Here the question is which of 12 crystals that contain hafnium gives a band gap of 3.2 eV. A deviation of 0.2 eV is allowed. The band gap is calculated candidate by candidate, using PBEsol in ABINIT. The formation energy of every candidate is known from earlier calculations. Here they are.

```
candidate   structure  formation energy (eV/atom)
HfWC             P3m1                      −0.463
RbHf2InO6      P4/mmm                      −2.574
RbHf2GaO6      P4/mmm                      −2.681
Zr3HfO8         P-4m2                      −3.525
HfTiSi2O8       I-4m2                      −3.077
Ba3Zr2HfO9     P4/mmm                      −3.399
RbHf2AlO6      P4/mmm                      −2.942
BaSrHfTiO6       Pmmm                      −3.328
HfCoB           P-62m                      −0.708
HfTiWN3          P3m1                      −1.312
Sr2HfTiO6      P4/mbm                      −3.359
HfO2             C2/m                      −3.546
```

Earlier results cover crystals that contain hafnium. In them, the band gap is mostly smaller where the formation energy is higher. This helps decide which candidate to try. The first candidate is Zr3HfO8. Its band gap comes out at 4.1 eV. This lies above the target. A higher formation energy should help. RbHf2AlO6 is taken next, with a formation energy of −2.942 eV/atom. The result is 2.4 eV. The last two results define a straight line. That line meets the target at a formation energy near −3.216 eV/atom. So BaSrHfTiO6 is next, at −3.328 eV/atom. It yields 2.4 eV. That is too low. So the next crystal should have a lower formation energy. The choice is Ba3Zr2HfO9, with a formation energy of −3.399 eV/atom. It gives 3.2 eV. The search ends here. This crystal is the one sought.